For WC (WC type), the shear strain between [1-100] and [11-20] is to be found at which the maximum zone-centre phonon frequency without LO shift equals 627.71 cm⁻¹ within 0.60 cm⁻¹. Runs are made with r2SCAN in VASP. Runs are limited to the following settings: 0, +1.2, +2.4 and +3.6 %.

A first calculation is made at 0 %, with the result 615.18 cm⁻¹. The first run was made at an extreme of the available settings, and the value obtained was too low. Only the settings on one side therefore remain, and +1.2 % is taken next. It gives 619.21 cm⁻¹.

The last two runs, joined by a straight line, put the target at roughly +3.7 %. The run is made at +3.6 %, the nearest available setting, and gives 627.31 cm⁻¹. The target of 627.71 cm⁻¹ is thus reached within the tolerance, and the search ends here.